Among 15 crystals of the CdI2 type, one is sought whose density equals 5.791 g/cm³ within 0.400 g/cm³. The candidates are calculated one after the other with r2SCAN in the unnamed code. The table below lists the mean atomic mass of each candidate, which is already known.

| candidate | mean atomic mass (u) |
|---|---|
| PdTe2 | 120.54 |
| Nb2C | 65.94 |
| CuPt2 | 151.24 |
| TiW2 | 138.52 |
| RhRu2 | 101.68 |
| Ag2Pt | 136.94 |
| NiTe2 | 104.63 |
| Al2Cu | 39.17 |
| Ag2F | 78.25 |
| NbRe2 | 155.11 |
| SiTe2 | 94.43 |
| Ta2Si | 129.99 |
| AsTe2 | 110.04 |
| IrRu2 | 131.45 |
| CuSn2 | 100.32 |

Since earlier results for crystals of the CdI2 type show that a higher mean atomic mass mostly accompanies a higher density, this relation serves as a guide in choosing among the candidates. The first candidate is RhRu2, whose density comes out as 12.410 g/cm³. The value is too high. Taking Nb2C next, whose mean atomic mass is 65.94 u and thus lower, gives 7.754 g/cm³. A straight line through the last two results puts the target at a mean atomic mass of about 50.87 u. Of the crystals left, Al2Cu comes nearest, with 39.17 u. It gives 4.561 g/cm³. Since the required mean atomic mass should lie between 39.17 u and 65.94 u, as the results and the guiding rule indicate, and since no untried candidate has a mean atomic mass in that interval, the search closes without a result. The closest value found was Al2Cu's, 4.561 g/cm³.